# Search over biaxial strain in the (0001) plane for a chosen mean nearest-neighbour distance of Li2NbBiO6 (R3)

The question for this entry: at which biaxial strain in the (0001) plane does the mean nearest-neighbour distance of Li2NbBiO6 (R3) reach 1.9912 Å, within 0.0008 Å? We answer it with CHGNet 0.3.0 calculations in the chgnet package. Calculations can be done at -1, 0, +1 and +2 %, and at no other setting.

A first calculation at 0 % yields 1.9883 Å.

The current result is too low. It helps to recall that stretching a crystal usually moves its atoms apart. Following that, we moved to +2 %, with a result of 1.9978 Å.

The linear estimate from the two latest results is about +0.6 %. At +1 %, the nearest available setting, the result is 1.9917 Å.

That meets the target of 1.9912 Å within the tolerance, so no further runs are needed.